For AlP (NiAs type), the biaxial strain in the (0001) plane is sought at which the Fermi velocity equals 6.4 ×10⁵ m/s to within 0.1 ×10⁵ m/s. The runs use PBEsol in VASP 6.6.1. Calculations can be done at -0.5, 0, +0.5 and +1 % and at no other setting.

At 0 %, the first run gives 5.8 ×10⁵ m/s.

The value is too low. Since a single run does not show the direction, a second one follows at −0.5 % and gives 5.7 ×10⁵ m/s.

The last step went the wrong way, so the next run is at +0.5 %, on the other side. It gives 6.1 ×10⁵ m/s.

By a linear estimate from the last two runs, the target lies at about +1.25 %. The next run is at +1 %, the nearest available setting, and gives 6.4 ×10⁵ m/s.

This agrees with 6.4 ×10⁵ m/s to within the tolerance, and the search is complete.